Which strain along [001] under uniaxial stress gives Sr2PdO3 (Immm) a minimum direct gap of 0.914 eV, within 0.004 eV, is the question here, and calculations with r2SCAN in VASP settle it. Only the settings -1, 0, +1 and +2 % enter the calculations, so the answer must come from among them.

At +2 %, the first calculation yields 0.941 eV.

With the first run at the edge of the range and its value too high, every remaining candidate lies on one side. The search turns to +1 % and obtains 0.916 eV. This value, 0.916 eV at +1 %, meets the target, and the search stops.